Adjustment of biaxial strain in the (001) plane to obtain a prescribed mean nearest-neighbour distance for SiGe5N8 (Pm)

The target is a mean nearest-neighbour distance of 1.801 Å for SiGe5N8 (Pm), with an accepted deviation of 0.001 Å. The required biaxial strain in the (001) plane is found from a series of PBEsol calculations in VASP 6.6.1. Only the settings -1.5, -0.75, 0, +0.75 and +1.5 % are available for runs.

The initial setting is 0 %, for which the calculation gives 1.806 Å. Because stretching a crystal usually moves its atoms apart and the current value is too high, -0.75 % is chosen for the next run. It yields 1.801 Å. This is within the tolerance around the target of 1.801 Å, and the search is ended after two runs.